Protocol: finding a chosen band gap within a set of crystals that contain germanium

Which of 11 crystals that contain germanium has a band gap of 2.24 eV, within 0.20 eV? The band gap is calculated for one candidate at a time with PBE in GPAW 26.7.0. The structures used here had been relaxed beforehand with a different method, PBEsol.

As a guide, the mean atomic mass of each candidate, already known, is listed in the following table.

```
candidate	structure	mean atomic mass (u)
Sc2Ge2Te3Se2	Cm	86
MgZnGe2O6	Cm	33
GeCO4	P1	25
Ge2SiN4	Cc	33
Li8GeO6	R-3	15
Ge2N2O	Imm2	38
FeCu2GeS4	I-42m	48
Hf2Si3GeN8	Pm	45
GePbB2C	Ima2	63
Ge3C	P3m1	57
SnGeSiC	Cm	58
```

For crystals that contain germanium, earlier results suggest that the mean atomic mass and the band gap mostly move in opposite directions. Candidates with a higher mean atomic mass are therefore expected to have a smaller band gap.

1. Candidate 1 is Ge2N2O, giving 2.76 eV.
2. The value is too high. We move to a higher mean atomic mass and take Hf2Si3GeN8 (45 u), which gives 2.17 eV.

With this the search is complete. This crystal meets the target of 2.24 eV within the tolerance.